In this exercise, the band gap of 8 crystals of space group R3m is calculated candidate by candidate with HSE06 in VASP, until one is found at 5.3 eV within 0.2 eV.

We have at our disposal the mean atomic mass of each candidate, listed in the table below.

| candidate | mean atomic mass (u) |
|---|---|
| SnS2 | 61 |
| NaI | 75 |
| PbS | 120 |
| KBr | 60 |
| RbBr | 83 |
| SiTe2 | 94 |
| SnSe2 | 92 |
| CsCl | 84 |

For crystals of space group R3m, earlier results indicate that the band gap is mostly smaller where the mean atomic mass is higher. The choice of candidate is guided accordingly.

For SnSe2, the first candidate, the band gap is found to be 0.0 eV.

As the result is too low, we proceed to KBr, whose mean atomic mass of 60 u is lower. The calculation gives 5.5 eV.

The value is within the tolerance of the target, and this crystal is the one sought.